The aim here is to find at which strain along [1-100] under uniaxial stress the uniaxial stress of Sb3AsSe3 (R3m) comes to 0.3 GPa, within 0.1 GPa. I answer this with LDA calculations in VASP. Calculations can be carried out only at the following settings: -2.4, -1.2, +1.2 and +2.4 %.

The initial calculation at +2.4 % resulted in 0.6 GPa.

Given that more stretching needs more tensile stress, and that the value so far was too high, the appropriate next setting was -1.2 %. At this setting I found -0.3 GPa.

A linear estimate from the last two runs places the target near +1.2 %. I therefore ran at +1.2 %, the closest setting available, and obtained 0.3 GPa.

This lies within the tolerance around the target of 0.3 GPa, so I ended the search after three runs.